Target for this series: a mean nearest-neighbour distance of 2.604 Å for CdSe (wurtzite), within 0.003 Å, by adjusting the pressure. Calculations are done with bond-order in LAMMPS. Only the settings 0, 1, 2 and 4 GPa were available for the calculations.

At 0 GPa, the result was 2.618 Å. Since the value so far is too high and pressure usually brings the atoms closer together, the search continued with 1 GPa. This run gave 2.603 Å. This result falls within the accepted tolerance around the target of 2.604 Å. No further setting was tested. Interpolating between the runs, exactly 2.604 Å would be reached at about 0.93 GPa.